An effective hole mass of 0.767 mₑ, within 0.070 mₑ, is sought among 11 crystals of space group I-4. For this purpose, the candidates are calculated individually with SIESTA at the PBE level. Structural relaxation was carried out with PBEsol before the calculations reported here. Earlier calculations provide the minimum direct gap of every candidate, as summarised in the table below.

```
candidate,minimum direct gap (eV)
ScCdSbS4,1.365
MgZn4O5,1.377
YGaIn2N4,1.410
ZnCdC4S4N4,3.875
GaCdSbS4,1.360
AlCdSbS4,1.496
Si9Ge,1.254
YNbSi2O8,2.731
Mg2SiSnN4,2.613
NaLaW2Se8,0.544
InCdSbS4,1.476
```

Earlier results for crystals of space group I-4 show that those with a larger minimum direct gap mostly have a larger effective hole mass. This was used to guide the choice of candidates.

Starting with Mg2SiSnN4, a value of 1.074 mₑ is obtained. Since the value is too high, the search moves to a smaller minimum direct gap. For AlCdSbS4, with 1.496 eV, 0.739 mₑ is obtained. This crystal is thus the one sought, and no further candidates were calculated. In total, two runs were made.